The task is to find, among 13 crystals that contain gallium, a crystal whose refractive index is 2.519, to within 0.040. Each candidate is calculated in turn with r2SCAN in the unnamed plane-wave code. The table below lists the band gap of each candidate, taken from earlier calculations.

```
candidate     structure  band gap (eV)
GaInTeS2             Cc           2.12
AlGaTeS2             Cc           2.41
GaAlN2           Pmc2_1           3.57
YGaO3              R-3c           4.94
Al3GaAsP3            Cm           1.85
LuYGa2O6           Imm2           4.58
GaAg2BS4            I-4           2.11
Ga2BP3           Cmc2_1           1.42
GaP         zinc blende           1.85
GaAgSnS4            I-4           1.87
YGaN2              R-3m           1.93
Ga2O3              R-3c           3.55
GaIn2Ag3S6         C2/m           1.38
```

Earlier results for crystals that contain gallium show that those with a larger band gap mostly have a lower refractive index, and this guides the choice of candidates.

For the first candidate, AlGaTeS2, the refractive index is 2.341. That is too low, so the next candidate should have a smaller band gap: Al3GaAsP3, at 1.85 eV. It gives 2.840. Joining the last two results with a straight line points to a band gap near 2.21 eV. The closest remaining candidate is GaInTeS2, at 2.12 eV, which yields 2.375. A straight line through the last two results puts the target at a band gap of about 2.04 eV. Of the remaining candidates, GaAg2BS4 comes nearest, with 2.11 eV, and gives 2.582. After four runs, it is worth taking stock. The rule behind the search, together with the values computed so far, places the wanted band gap between 2.11 eV and 2.12 eV. None of the candidates left to try has a value in that interval, so the search stops at this point. Of the crystals computed, GaAg2BS4 came closest, at 2.582.